Finding the share of Si replaced by Ge that gives PtSi2 (fluorite) a chosen maximum zone-centre vibration frequency

The maximum zone-centre vibration frequency of PtSi2 (fluorite) should come to 321.20 cm⁻¹, within 10.00 cm⁻¹. The question is which share of Si replaced by Ge achieves this. Runs with HSE06 in the unnamed plane-wave code are used to find out. Settings are fixed in advance. They are 0, 37.5, 62.5, 75 and 100 %, and runs are possible at these only.

A first calculation at 37.5 % gives 370.37 cm⁻¹.

The value is too high. With only one run, the right direction is unclear. The second run, at 75 %, gives 285.34 cm⁻¹.

The last two runs define a straight line. It meets the target near 59 %. The run is made at 62.5 %, the nearest setting, and gives 318.68 cm⁻¹.

This is within the tolerance. The search ends.